### Selecting one of the crystals of three elements by its elastic constant C12

The task is to find, among 9 crystals of three elements, one with an elastic constant C12 of 63.13 GPa ± 2.00 GPa. Candidates are calculated one by one with MACE-MPA-0+D3(BJ) in MACE 0.3.16. Earlier calculations provide the mean nearest-neighbour distance of every candidate. The table shows them.

```
candidate,structure,mean nearest-neighbour distance (Å)
ScGa5N6,R3,1.95
ScAlSe3,P3m1,2.47
AlInTe2,P-6m2,2.71
BiSbI6,R3,3.04
Zn3CdS4,P-43m,2.36
SiPbN2,P3m1,1.89
BiPTe2,P3m1,2.90
TiSn4S10,P-3m1,2.54
Hf4SeS7,P3m1,2.54
```

Among crystals of three elements, those with a larger mean nearest-neighbour distance mostly have a lower elastic constant C12. Earlier results show this. The search uses it.

First comes ScAlSe3, with an elastic constant C12 of 29.53 GPa.

The result lies below the target. Next is ScGa5N6, with a smaller mean nearest-neighbour distance of 1.95 Å. It gives 121.39 GPa.

A straight line through the last two results reaches the target at a mean nearest-neighbour distance near 2.28 Å. The closest candidate still left is Zn3CdS4 (2.36 Å), which gives 64.14 GPa.

This crystal is the one sought. No further candidates need checking.